We determine the pressure at which the density of states near the Fermi level of Hf3Nb3C4 (P3m1) reaches 0.539 states/eV per atom within 0.004 states/eV per atom, using r2SCAN calculations in VASP. Calculations are available only at the following settings: 0, 4, 8, 12 and 16 GPa.

Starting at 0 GPa, the calculation returns 0.589 states/eV per atom. An extreme setting was tried first. Its result was too high, which leaves only the settings on one side of it. Of these, 4 GPa is run next and gives 0.562 states/eV per atom.

A straight line through the last two runs reaches the target at about 7.4 GPa. The nearest available setting, 8 GPa, gives 0.540 states/eV per atom. The target of 0.539 states/eV per atom is thus reached within tolerance after three runs.